Locating the pressure at which CuAgCl2 (P3m1) attains a required band gap

This section describes a search for the pressure at which the calculated band gap of CuAgCl2 (P3m1) equals 1.95 eV within 0.01 eV. All runs used GLLB-SC as implemented in GPAW. All calculations used structures that had been relaxed beforehand with PBE. Runs are available at 0, 2, 4 and 6 GPa and at no other settings.

The first run, at 0 GPa, gives 2.21 eV. Since the first run was made at an extreme setting and the value obtained was too high, the remaining settings all lie on one side. Of these, 2 GPa is the next, and it gives 2.14 eV. From the last two runs, a linear estimate puts the target at approximately 7.4 GPa. At 6 GPa, the closest available setting, the value is 1.96 eV. As this falls within the tolerance, the search stops, having taken three runs in total.

The following table gives every run mentioned above, in the sequence in which the runs were carried out.

| pressure (GPa) | band gap (eV) |
|---|---|
| 0 | 2.21 |
| 2 | 2.14 |
| 6 | 1.96 |